## Search among crystals of space group P4/mmm that contain oxygen for a given elastic constant C44

Which of 14 crystals of space group P4/mmm that contain oxygen has an elastic constant C44 of 199.41 GPa, within 3.00 GPa? Runs with MACE-MPA-0 in MACE 0.3.16 test one candidate at a time.

Earlier calculations give the mean nearest-neighbour distance of each candidate. The table lists them.

| candidate | mean nearest-neighbour distance (Å) |
|---|---|
| BaZrSeO2 | 2.46 |
| LaTi2CuO6 | 2.10 |
| Sr2TaSnO6 | 2.19 |
| Eu2ZrTiO6 | 2.15 |
| Ba4CaSn5O15 | 2.24 |
| Ba2TaOsO6 | 2.19 |
| Ba2MnCrO6 | 2.11 |
| Ba3CaAs2O | 2.77 |
| LaTiAl2O6 | 2.00 |
| YBi2ClO4 | 2.42 |
| BaPbO2 | 2.69 |
| RbHf2GaO6 | 2.08 |
| LiAlO2 | 1.87 |
| Sr2AlBiO6 | 2.12 |

Guide for the search: in earlier results for crystals of space group P4/mmm that contain oxygen, the elastic constant C44 is mostly lower where the mean nearest-neighbour distance is larger. The first candidate, BaZrSeO2, gives 28.29 GPa. This is too low. The next choice is LiAlO2, whose mean nearest-neighbour distance is smaller, at 1.87 Å. It gives 197.50 GPa. It meets the target of 199.41 GPa within the tolerance. The search stops after two runs.